Which of 15 crystals that contain oxygen reaches a density of 5.117 g/cm³, within 0.200 g/cm³? We answer this with PBEsol in VASP, calculating one candidate at a time. The table below lists the mean atomic mass of each candidate, which is already known.

\begin{tabular}{lrr}
\hline
candidate & structure & mean atomic mass (u) \\
\hline
LuGe3H3O6 & R3m & 38 \\
LiV2O5 & Pnma & 24 \\
BaSrTiNbO6 & F-43m & 46 \\
La2TiNiO6 & P4/mmm & 48 \\
V2CuHO6 & R3 & 26 \\
SrEu2IrO6 & Fm-3m & 68 \\
HfSnO4 & Cmmm & 60 \\
YSc2TiO6 & P4/mmm & 32 \\
BaSr3O4 & Pm-3m & 58 \\
Na7LiO4 & C2/m & 19 \\
Sc2AsO & R-3m & 45 \\
Li4Nb4S7O & Cm & 40 \\
CaFeClO2 & C2/m & 33 \\
SbNO & Cc & 51 \\
CuSnO2 & P2\_1/m & 54 \\
\hline
\end{tabular}

Earlier results for crystals that contain oxygen show that those with a higher mean atomic mass mostly have a higher density. This guides the choice among the candidates.

1. First, we calculate Li4Nb4S7O and obtain 4.510 g/cm³.
2. Too low, so we choose Sc2AsO, whose mean atomic mass is higher at 45 u. Its result is 4.995 g/cm³.

This crystal meets the target, and the search ends.